I tried to determine the share of Te replaced by As at which BiSbTe3 (Cm) reaches a lattice parameter c of 9.253 Å, allowing a deviation of 0.030 Å. All runs were done with PBE+D3(BJ) in CP2K 2026.2. I could only run the calculations at 0, 5.56, 8.33 and 16.67 %.

The first calculation was at 16.67 %, and the result was 9.011 Å.

Since I had started at one end of the range and the result was too low, I could only move in one direction. I chose 8.33 % next, and it gave 9.234 Å. Because this result is within the tolerance of the target, I did not need any further runs.